# Adjusting pressure to reach a set volume per atom for TaNbC2 (P-6m2)

PBE calculations in CP2K 2026.2 are used to find at which pressure the volume per atom of TaNbC2 (P-6m2) equals 12.608 Å³, within 0.040 Å³. The accessible settings are limited to 0, 5, 10 and 20 GPa, and no intermediate values can be run.

The first run, at 5 GPa, gives 12.852 Å³. So far the result is too high, and pressure lowers the volume per atom. This points to 20 GPa as the next setting, which yields 12.217 Å³. Next, a linear estimate through the last two runs gives about 10.8 GPa, so the run is made at 10 GPa, the nearest available. It gives 12.623 Å³. The search is complete, since this value is within the tolerance.